r2SCAN calculations in VASP are used to find at which biaxial strain in the (111) plane the maximum zone-centre phonon frequency without LO shift of Ge (diamond) equals 292.74 cm⁻¹, within 0.70 cm⁻¹. The accessible settings are limited to -0.75, 0, +0.75 and +1.5 %, and no intermediate values can be run.

A first run at 0 % yields 295.69 cm⁻¹. The result lies above the target, but one run cannot tell which way to move. At −0.75 %, the second run gives 301.35 cm⁻¹. A run on the other side, at +1.5 %, follows because the last step led away from the target. It gives 291.34 cm⁻¹. With the target between the values at 0 % and +1.5 %, the next setting is +0.75 %, in between. The result is 294.62 cm⁻¹. Results for the neighbouring settings +0.75 % and +1.5 % lie on either side of the target of 292.74 cm⁻¹, and both miss the tolerance. Closest is +1.5 %, which gives 291.34 cm⁻¹. A linear estimate between the two puts the target at about +1.18 %.